For ZrTa2NbN4 (Cmmm), the pressure is varied until the calculated lattice parameter a equals 6.2407 Å within 0.0020 Å. All runs use SevenNet-l3i5 in SevenNet. Only the following settings can be evaluated: 0, 1.5, 3 and 4.5 GPa.

The starting point is 0 GPa. The result there is 6.2616 Å.

With the result too high, the next setting is chosen on the side indicated by physics: pressure usually shortens the lattice parameters. The run at 3 GPa returns 6.2400 Å. This satisfies the tolerance, and the search is concluded.